To find out at which strain along [100] under uniaxial stress the mean nearest-neighbour distance of MgVO2 (C2/m) equals 2.070 Å to within 0.001 Å, a series of PBEsol calculations was run in the unnamed plane-wave code. Only the settings -1, 0, +1 and +2 % were available for the runs.

The search begins at 0 %, where the result is 2.061 Å. Physics gives a clear hint here: stretching a crystal usually moves its atoms apart. With the value too low, the next setting to try was +1 %, and it produced 2.070 Å. Since this result lies within the tolerance, the search was complete after two runs.